Sought: the share of Zr replaced by Pb that gives ZrHfCN (R3m) a lattice parameter a of 3.243 Å ± 0.003 Å. Method: PBEsol. Program: the unnamed code. Calculations are available only at 0, 6.25, 12.5 and 25 %.

At 6.25 %, the calculation yields 3.254 Å. Above target, direction unknown. A second run at 12.5 % gives 3.265 Å.

The change went against the target, so the next setting, 0 %, lies on the other side. It gives 3.242 Å. This meets the target within the tolerance. No further runs were made.